This section determines, by calculation with PBEsol in Quantum ESPRESSO, the share of F replaced by H that gives Cs2MnF6 (Fm-3m) a formation energy of -2.41 eV/atom to within 0.10 eV/atom. At settings other than 0, 16.7, 50, 83.3 and 100 %, no runs could be done.

A first run is made at 100 %. It gives -0.14 eV/atom. At the outermost setting the first result exceeds the target. The remaining candidates all lie on one side of it, so 50 % follows, with the result -1.47 eV/atom. A straight line through the last two runs reaches the target at about 15 %. The nearest available setting is 16.7 %, which gives -2.34 eV/atom. The result therefore agrees with the target of -2.41 eV/atom within the tolerance, and no further run is needed.

The runs are summarized below in the order in which they were performed.

```
share replaced (%),formation energy (eV/atom)
100,-0.14
50,-1.47
16.7,-2.34
```